Finding the strain along [001] under uniaxial stress that gives HfSeS (P2/m) a chosen density

At which strain along [001] under uniaxial stress does the density of HfSeS (P2/m) reach 6.803 g/cm³, within 0.004 g/cm³? Calculations with rev-vdW-DF2 in CP2K answer this. Runs can be made at -1, -0.5, 0, +0.5 and +1 % only.

The search starts at 0 %. This gives 6.785 g/cm³. The last result was too low. In general, stretching a crystal usually lowers its density. This led to −0.5 % as the next setting, with a result of 6.804 g/cm³. The value is within the tolerance of the target, so the search stopped.